The target was a minimum direct gap of 0.953 eV, within 0.020 eV, for SiGeSn2O8 (Pmmm), to be reached by choosing the biaxial strain in the (001) plane. The calculations were done with PBE+D3(BJ) in VASP. Relaxed structures were taken from prior PBEsol calculations. Runs were possible only at -1, -0.5, 0, +0.5 and +1 %.

The search began at 0 %, which gave 1.114 eV.

The value was above the target. With only one run the direction was unknown, so a second run followed at -0.5 %, giving 1.195 eV.

The straight line through the two latest points met the target at about +0.99 %. At +1 %, the nearest available setting, the result was 0.951 eV.

Since this lay within the tolerance, the search was complete.